The runs below search 10 crystals of space group P3m1 for one with a Young's modulus of 49.5 GPa, within 8.0 GPa. Candidates are taken in turn, and each is calculated with PET-OMat-S in UPET. Earlier calculations give the volume per atom of each candidate, and these values are listed in the following table.

```
candidate,volume per atom (Å³)
Ge3TeSeS,24.4
CoNiPCl,15.6
Co5CuPt2,12.5
CuPtIr,14.1
LaZnAuSb2,28.5
Al6PN5,11.9
Ni3PdSiGe,12.3
NiIrRu,13.2
Si12Sn3C,21.1
Hg6Se5S,30.2
```

Among crystals of space group P3m1, earlier results indicate that a larger volume per atom mostly goes with a lower Young's modulus, so the search was steered by the volume per atom of each candidate.

The search begins with Co5CuPt2, and the calculation gives 221.5 GPa. That result is too high, so the next candidate is a crystal with a larger volume per atom: Si12Sn3C, whose volume per atom is 21.1 Å³. It gives 112.1 GPa. A linear estimate from the last two results suggests a volume per atom of about 26.0 Å³. Among the crystals not yet calculated, Ge3TeSeS is the closest, at 24.4 Å³, and its result is 48.4 GPa. This crystal is the one that was looked for, and the search stopped here.